The task is to find the share of As replaced by Sb giving BaPd2AsP (Cmm2) a lattice parameter b of 6.067 Å, to within 0.007 Å. Runs are done with PBEsol in VASP. The available settings are limited to 0, 33.3, 66.7 and 100 %.

The first result, at 33.3 %, is 6.087 Å. The value is too high. With one run the direction is unknown, so we try 100 %, which gives 6.134 Å. A straight line through the last two runs reaches the target at about 5 %. The nearest available setting, 0 %, gives 6.051 Å. No setting meets the target. 0 % and 33.3 % are neighbours and bracket 6.067 Å, yet both miss the tolerance. Closest: 0 %, at 6.051 Å. Linear interpolation places the target near 15 %.